Search among 13 crystals that contain cadmium for a mean nearest-neighbour distance of 2.75 Å, tolerance 0.03 Å. Method: r2SCAN+rVV10 in VASP 6.6.1, one candidate per run. Known mean atomic mass for all candidates:

| candidate | structure | mean atomic mass (u) |
|---|---|---|
| ZnCdO2 | P-4m2 | 52.45 |
| CdSe | zinc blende | 95.69 |
| Zn3CdSeS3 | R3m | 60.46 |
| CdTiO3 | Pna2_1 | 41.65 |
| CdHg4Te5 | I-4m2 | 155.28 |
| Cd4Se3S | P3m1 | 89.83 |
| LaCd | CsCl type | 125.66 |
| Cd5Te3Se2 | I-4m2 | 110.28 |
| Mg2CdGeS4 | Cm | 45.24 |
| Cd4SeS3 | P-43m | 78.10 |
| CdGe2SnO7 | C2 | 44.40 |
| CdSe | rock salt | 95.69 |
| CdCu | CsCl type | 87.98 |

Earlier results on crystals that contain cadmium are used here. In that group, the mean nearest-neighbour distance is mostly larger where the mean atomic mass is higher. The first run is on LaCd. It gives 3.39 Å. The result is above target. We move to a lower mean atomic mass and pick Cd4SeS3 (78.10 u). Result: 2.55 Å. A straight line through the last two results puts the target at a mean atomic mass of about 89.42 u. Of those left, Cd4Se3S comes nearest (89.83 u). It gives 2.61 Å. A linear estimate puts the target at about 117.20 u in mean atomic mass. The nearest candidate left is Cd5Te3Se2, with 110.28 u. Result: 2.74 Å. The target was 2.75 Å. This crystal meets it, so the search stops.